Search over pressure for a target volume per atom of AlB5P3N3 (Amm2)

Calculations with r2SCAN+rVV10 in VASP 6.6.1 were used to find at which pressure the volume per atom of AlB5P3N3 (Amm2) came to 12.5 Å³, within 0.1 Å³. Only 0, 1.5, 3 and 6 GPa were available as settings for the runs.

The first run, at 3 GPa, gave 11.6 Å³. The value so far was too low. Since pressure lowers the volume per atom, the next run used 1.5 GPa, which gave 12.0 Å³. A linear estimate from the last two runs put the target at about −0.4 GPa, so the next run was at 0 GPa, the closest setting available. It gave 12.5 Å³. Since this lay within the tolerance, the search was complete.